Calculations with CP2K at the PBE level were used to find the biaxial strain in the (100) plane for which the in-plane stress of NbPd3 (I4/mmm) lies within 0.60 GPa of 2.34 GPa. Only a fixed set of settings could be run, namely -2.4, -1.2, +1.2 and +2.4 %.

My first calculation was made at +2.4 % and gave 4.67 GPa.

It is known that more stretching needs more tensile stress. Because the current value was too high, this pointed to −1.2 % as the next setting, and the run there gave −3.05 GPa.

The last two runs, joined by a straight line, point to about +1.3 %. I therefore calculated at +1.2 % and obtained 2.59 GPa.

I reached the target after three runs: +1.2 % gives 2.59 GPa.

I list the runs here in the order in which they were performed.

| strain (%) | in-plane stress (GPa) |
|---|---|
| 2.4 | 4.67 |
| −1.2 | −3.05 |
| 1.2 | 2.59 |